# Tuning the strain normal to the plane of Sb (R-3m) by biaxial strain in the (0001) plane

At which biaxial strain in the (0001) plane does the strain normal to the plane of Sb (R-3m) come to 2.31 %, within 0.20 %? I settle this with PBEsol calculations in the unnamed plane-wave code. The set of settings I can compute is fixed to -2, -1, +1 and +2 %, and no other setting can be checked.

I begin with a run at −1 % and obtain 1.08 %. The last run left the value too low. Given that a crystal that is stretched in a plane usually gets thinner across it, the next setting should be −2 %. With it I get 2.44 %. With this the target is met, and I close the search after two runs. Interpolating between the runs, I would expect exactly 2.31 % at about −1.90 %.